The study seeks the pressure at which In3TeSeS (Cm) has a volume per atom of 28.822 Å³, within 0.200 Å³. We run r2SCAN+D3(BJ) in VASP 6.6.1 to find it. Runs are available at 0, 1.5, 3 and 4.5 GPa and at no other setting.

We start at 0 GPa and obtain 31.219 Å³. The value so far is too high. Since pressure lowers the volume per atom, the search moves to 1.5 GPa, which gives 29.398 Å³. The value moves toward the target without reaching it, so the next run goes further, to 3 GPa, and yields 28.223 Å³. No available setting meets the tolerance. The neighbouring settings 1.5 GPa and 3 GPa bracket the target of 28.822 Å³, yet both miss it. Of the two, 1.5 GPa comes closest at 29.398 Å³. Linear interpolation places the target at about 2.2 GPa.